Using LDA (VWN) in FLEUR, we look for the number of layers at which PtO2 (CdI2 type) has a band gap of 1.48 eV, give or take 0.02 eV. The crystal structures used here had been relaxed beforehand with r2SCAN+D3(BJ). Calculations are only available at the following settings: 1, 2, 3 and 4 layers.

The first run, at 1 layer, gives 1.68 eV.

A first run at the outermost setting gave a value that was too high. The only way to go from there is toward the other end, so we tried 2 layers next and got 1.47 eV.

That is within the tolerance, so the search stops here.